This page records a search for the pressure that brings the density of WTeO6 (P4/mmm) to 6.41 g/cm³ (tolerance 0.02 g/cm³), using r2SCAN in the unnamed code. The only settings available for runs are 0, 5, 10 and 15 GPa.

Starting at 0 GPa, I get 6.29 g/cm³. The result so far is too low. Since pressure raises the density, I moved to 5 GPa, which gives 6.42 g/cm³. That is close enough to 6.41 g/cm³, so I ended the search here.